Which of 11 crystals that contain zinc has a minimum direct gap of 1.470 eV, within 0.100 eV? We calculate the minimum direct gap candidate by candidate with AM05 in SIESTA 5.4.2. The structures come from a prior relaxation with r2SCAN.

Each candidate comes with a known mean atomic mass, as listed here:

| candidate | structure | mean atomic mass (u) |
|---|---|---|
| MgZn2O3 | I4/mmm | 33.84 |
| ZnPt3O6 | Cmmm | 74.66 |
| Zn2Cd3Se2S3 | R3m | 72.21 |
| Cu2ZnSnS4 | I-4 | 54.93 |
| ZnSnO2 | I-42d | 54.02 |
| MgZnMo2O8 | P2 | 34.13 |
| Zn3Al2SnO8 | Cm | 35.49 |
| Zn3SO2 | Cmc2_1 | 43.37 |
| MgZnO2 | I-42d | 30.42 |
| MgZn2GaInO6 | Pm | 39.60 |
| Sc3ZnGaCdO8 | R3m | 36.46 |

Among crystals that contain zinc, a higher mean atomic mass has mostly gone together with a smaller minimum direct gap in earlier results, and the search makes use of this.

The first candidate is ZnSnO2, and its minimum direct gap comes out as 0.235 eV. Too low. Next comes MgZn2O3, with a lower mean atomic mass of 33.84 u. We obtain 2.742 eV. Drawing a straight line through the last two results, we expect the target at a mean atomic mass of about 44.08 u. The nearest candidate left is Zn3SO2 (43.37 u), which yields 1.520 eV. That is within the tolerance, so the search has found its crystal.